**On the biaxial strain in the (110) plane required for a prescribed mean nearest-neighbour distance of NaBiSeS (I4_1md)**

This section determines the biaxial strain in the (110) plane at which the mean nearest-neighbour distance of NaBiSeS (I4_1md) equals 2.852 Å to within 0.001 Å, using PBE calculations in GPAW. Runs can be performed at -1.5, -1, -0.5 and 0 % and at no other settings.

A first calculation at -0.5 % gives 2.856 Å. The current value is too high. It is known that stretching a crystal usually moves its atoms apart. The search therefore moves to -1 %, which yields 2.852 Å. The target, 2.852 Å, is thus reached within the tolerance after two runs.